The question addressed here is which of 13 crystals of space group Pmn2_1 has a mean nearest-neighbour distance of 2.563 Å, within 0.030 Å. The mean nearest-neighbour distance is calculated with PW91 in SIESTA for one candidate at a time. The mean atomic mass of each candidate is already known and is listed in the table below.

| candidate | mean atomic mass (u) |
|---|---|
| HfTiN | 80.1 |
| YTi2AuO6 | 47.8 |
| ZrTiSi2 | 48.8 |
| ZrTiGe2 | 71.1 |
| HfTi3Si4 | 54.3 |
| CoNiSi2 | 43.4 |
| MgZnTe2 | 86.2 |
| CdHgS2 | 94.3 |
| CoNiGe2 | 65.7 |
| Pd2SiGe | 78.4 |
| CoAuSi2 | 78.0 |
| LiYTi2O6 | 28.8 |
| YTi2AgO6 | 38.9 |

For crystals of space group Pmn2_1, earlier results indicate that a higher mean atomic mass mostly comes with a larger mean nearest-neighbour distance. This relation is used to direct the search. The first crystal calculated is CoNiSi2, which gives 2.287 Å. The result is too low, so a candidate with a higher mean atomic mass is needed, and CoNiGe2, at 65.7 u, gives 2.352 Å. Because the value is below the target, HfTiN is tried next, since its mean atomic mass of 80.1 u is higher. It returns 2.149 Å. The outcome for HfTiN goes against the rule of thumb, since it lies further from the target, and so the mean atomic mass cannot be all that matters. The search carries on. Because the value is below the target, CdHgS2 is tried next, since its mean atomic mass of 94.3 u is higher. It returns 2.578 Å. With this result, the crystal in question is identified as the one that was sought, after four runs in total.